Goal: find the biaxial strain in the (001) plane at which Mn6AlGa (Cmmm) has a mean nearest-neighbour distance of 2.567 Å, within 0.002 Å. We use PET-OMat-S calculations in UPET 0.3.1. The data set covers 0, +0.8, +1.6 and +2.4 % and no other settings.

We start at 0 %. This gives 2.555 Å. The current value is too low. The next setting is +0.8 %, because stretching a crystal usually moves its atoms apart. The result is 2.566 Å. The target is met within the tolerance. The search ends after two runs.